## The electron affinity of films that contain silver: a screening for a specified value

From a set of 10 films that contain silver, a crystal with an electron affinity of 5.046 eV, within 0.050 eV, is to be found. For this, PBEsol calculations in Quantum ESPRESSO are carried out on one candidate after another.

The table below lists the band gap of each candidate, as obtained in earlier calculations.

| candidate | crystal structure | film | band gap (eV) |
|---|---|---|---|
| AgHF2(11-20) | R-3m | 5.6 Å | 2.0 |
| LiAgTe(110) | half-Heusler | 9.2 Å | 1.2 |
| Li2AgCl3(010) | Immm | 10.5 Å | 3.0 |
| AgInTe2(11-20) | R3m | 4.6 Å | 1.6 |
| Cs2CuAgCl4(001) | – | 11 Å, Cu at the surface | 1.6 |
| GaAgO2(110) | I-42d | 5.4 Å | 1.0 |
| LiAg2Br3(010) | Cmmm | 8.4 Å | 0.9 |
| Ag2IBr(11-20) | R3m | 4.5 Å | 2.0 |
| AgAsO2(001) | C2 | 12.6 Å | 2.2 |
| TaAgO3(11-20) | R-3c | 10.9 Å | 1.9 |

Among films that contain silver, earlier results indicate that a larger band gap mostly goes with a smaller electron affinity. The search uses this as a guide.

The first calculation concerns TaAgO3(11-20). Its electron affinity comes out at 3.801 eV. Because the result lies below the target, the choice falls on a crystal with a smaller band gap, namely GaAgO2(110) (1.0 eV). The calculated value is 5.054 eV. The result matches the target of 5.046 eV within the tolerance, so this crystal is the one sought, found after two runs.